The question: which of 11 crystals that contain boron has a maximum zone-centre phonon frequency without LO shift of 624.5 cm⁻¹, within 30.0 cm⁻¹? The maximum zone-centre phonon frequency without LO shift is calculated with PBEsol in the unnamed code, one candidate at a time.

For each candidate, earlier calculations provide the mean nearest-neighbour distance. These values are collected below.

```
candidate         mean nearest-neighbour distance (Å)
Al2GaB3N6 (P3m1)                                 1.66
HfTiB2 (P4/mmm)                                  2.32
In2BSb3 (P-3m1)                                  2.89
MoB2 (P6/mmm)                                    1.96
InBP2 (R3m)                                      2.12
ThB6 (Pm-3m)                                     1.81
InBP2 (R-3m)                                     2.36
Ga3B2As5 (R3m)                                   2.23
InBP2 (P3m1)                                     2.12
ZrB2 (P6/mmm)                                    2.06
In3BBiAs3 (Amm2)                                 2.49
```

We know something from earlier results. In crystals that contain boron, the maximum zone-centre phonon frequency without LO shift is mostly lower when the mean nearest-neighbour distance is larger. The search uses this.

Starting with InBP2 (R-3m), we obtain 402.5 cm⁻¹. We are below the target. We pick a crystal with a smaller mean nearest-neighbour distance. That is InBP2 (R3m), with 2.12 Å, and it gives 719.5 cm⁻¹. Drawing a straight line through the last two results gives about 2.19 Å for the mean nearest-neighbour distance. Of those left, Ga3B2As5 (2.23 Å) is nearest: 643.7 cm⁻¹. The target was 624.5 cm⁻¹. This crystal meets it, so the search stops here.